### Tuning the band gap of NaTaO3 (cubic perovskite) by shear strain between [110] and [001]

We want to find the shear strain between [110] and [001] at which NaTaO3 (cubic perovskite) has a band gap of 2.270 eV, within 0.004 eV. The runs are done with PBE, using Quantum ESPRESSO. It is worth stating the constraint explicitly: the only settings available for runs are 0, +1.5, +3 and +4.5 %.

At +4.5 %, the starting point, the result is 2.237 eV.

The first run used a setting at one end of the available range, and its value came out too low. Only settings on one side remain, so the next run uses +3 %. It gives 2.270 eV.

That lies within the tolerance of the target, so the search ends here.